Setting biaxial strain in the (001) plane to reach a given in-plane stress in BaSr3O4 (Pm-3m)

At which biaxial strain in the (001) plane does BaSr3O4 (Pm-3m) have an in-plane stress of 3.12 GPa, within 0.40 GPa? To be answered by PBEsol calculations in VASP. Runs are available only at -2, -1, +1 and +2 %.

Start at -2 %. Result: -4.32 GPa. Value so far is too low. Since more stretching needs more tensile stress, the next setting is +1 %, which gives 1.75 GPa.

Estimate by straight line: +1.7 %. Next run at +2 %: 3.28 GPa. This is within the tolerance around the target of 3.12 GPa, so the search ends here after three runs.